Which biaxial strain in its plane gives WS2 (single layer) the wanted mean nearest-neighbour distance

To find the biaxial strain in its plane that gives WS2 (single layer) a mean nearest-neighbour distance of 2.4196 Å within 0.0003 Å, I ran GFN1-xTB calculations in tblite 0.8.0. The setup allows runs at 0, +1, +2 and +3 % and at no other settings.

The first run, at 0 %, gives 2.4160 Å. The value so far is too low. Since stretching a crystal usually moves its atoms apart, the next run was +1 %, which gave 2.4197 Å. This meets the target of 2.4196 Å within the tolerance, and the search stops after two runs.